The goal is to find the biaxial strain in the (001) plane at which the volume per atom for ZrCu (CsCl type) comes to 17.15 Å³, within 0.01 Å³. I ran r2SCAN calculations in VASP at several settings. For reference, the setup only allows runs at -1.5, -0.75, 0, +0.75 and +1.5 %.

First run: 0 %, giving 17.24 Å³. As the value is too high and stretching a crystal usually gives it more volume, the search shifts to -0.75 %. That run gave 17.21 Å³. A straight line through the last two runs hits the target at about -2.25 %. The nearest setting available is -1.5 %, which gives 17.16 Å³. This one is inside the tolerance, which ends the search.